Share of S replaced by Se as a handle on the ionisation energy of As2S3 (single layer)

Which share of S replaced by Se gives As2S3 (single layer) an ionisation energy of 5.80 eV, within 0.03 eV? Calculations with r2SCAN in VASP will tell us. These calculations start from structures relaxed earlier with another method, namely PBE. Our options for the calculation are 0, 33.3, 83.3 and 100 %. Any answer has to be one of these.

At 33.3 %, the first calculation comes out at 5.96 eV. The result is too high. To find out which way to go, we need a second point, taken at 0 %, and it comes out at 6.26 eV. That step went the wrong way, so we go to the other side, 100 %, and get 5.72 eV. Put a straight line through the last two results and it crosses the target around 85 %. The closest setting on offer is 83.3 %, which gives 5.81 eV. That is within the tolerance, so we stop.